### Determination of the biaxial strain in the (001) plane at which Pt2SiGe (Pmc2_1) attains a prescribed density

The following question is considered: at which biaxial strain in the (001) plane is a density of 12.88 g/cm³ obtained for Pt2SiGe (Pmc2_1), within 0.02 g/cm³? It is answered by calculations with MACE-MPA-0 in MACE 0.3.16. The settings open to calculation are restricted to -2, -1, 0, +1 and +2 %.

At 0 %, the first run yields 12.76 g/cm³.

The value obtained so far is too low. Since stretching a crystal usually lowers its density, the next run is made at −1 %, which gives 12.87 g/cm³.

The tolerance is thereby met, and no further runs are needed.